Task: find which of 10 crystals that contain barium has an elastic constant C13 of 83.00 GPa, within 3.00 GPa. Elastic constant C13 is calculated one candidate at a time with PBEsol in the unnamed plane-wave code. The table lists the formation energy of every candidate, taken from earlier calculations.

| candidate | formation energy (eV/atom) |
|---|---|
| BaNaZr2O6 (P4/mmm) | −2.882 |
| BaMgGa (P4/nmm) | −0.329 |
| Ba2TaGaO6 (P4/mmm) | −2.805 |
| Ba2AgSbO6 (I4/m) | −1.781 |
| BaSrHfTiO6 (P4_2/mmc) | −3.305 |
| BaIn2AuGe (I4mm) | −0.548 |
| Ba2Ag2BiP (P-6m2) | −0.671 |
| BaTaS3 (P6_3/mmc) | −1.581 |
| BaZnPdSb2 (P4/nmm) | −0.707 |
| BaMgAgGe2 (I-4m2) | −0.472 |

In earlier results for crystals that contain barium, the formation energy and the elastic constant C13 mostly move in opposite directions. A candidate with a higher formation energy is therefore expected to have a lower elastic constant C13.

First run: BaMgAgGe2, giving 38.01 GPa. Ba2AgSbO6 follows, chosen for its lower formation energy of −1.781 eV/atom. Result: 81.98 GPa. The target is met within the tolerance, and this crystal ends the search.